The task is to find the strain along [110] under uniaxial stress at which the density of W (bcc) reaches 19.160 g/cm³, within 0.006 g/cm³. r2SCAN calculations in VASP 6.6.1 provide the answer. We can run calculations only at -1.5, -1, -0.5 and 0 %.

The first run, at 0 %, gives 19.118 g/cm³.

The current result is too low, and stretching a crystal usually lowers its density. The search therefore tries -1 % next and obtains 19.206 g/cm³.

The linear estimate from the last two runs puts the target near -0.48 %. We run the closest setting, -0.5 %, and get 19.163 g/cm³.

This lies within the tolerance around the target of 19.160 g/cm³, so the search stops after three runs.

The table below gives the full sequence of runs, in the order in which we made them.

```
strain (%),density (g/cm³)
0,19.118
-1,19.206
-0.5,19.163
```